At what biaxial strain in the (110) plane does the mean nearest-neighbour distance of GaCo (CsCl type) reach 2.488 Å, within 0.001 Å? We answer this with PBE calculations in CP2K 2026.2. The calculations can be done at 0, +1, +2 and +3 %. No other settings are available.

We start at 0 %. The result is 2.503 Å. Since the first setting was at the end of the list and gave a value that is too high, the remaining settings all lie on one side. We take +2 %. The result is 2.492 Å.

A straight line through the last two runs reaches the target at about +2.7 %. The nearest available setting is +3 %. It gives 2.487 Å. That is within the tolerance, so the search stops here.